**How biaxial strain in the (0001) plane controls the minimum direct gap of ZnGeN2 (R-3m)**

For ZnGeN2 (R-3m), the minimum direct gap depends on biaxial strain in the (0001) plane. Which value gives 0.939 eV, within 0.010 eV? PBEsol calculations in VASP 6.6.1 decide. Only a limited set of settings is available. It consists of -2.4, -1.2, 0, +1.2 and +2.4 %.

At 0 %, the first run gives 1.023 eV. Too high, then. With one run, the direction is not yet clear. We try +2.4 % next and get 0.911 eV. Between 0 % and +2.4 % the target is crossed. So the next run is at +1.2 %. It gives 0.962 eV. So no available setting works. The neighbours +1.2 % and +2.4 % bracket 0.939 eV, but both results fall outside the tolerance. +1.2 % is closest, with 0.962 eV. A straight line through the two results meets the target at roughly +1.7 %.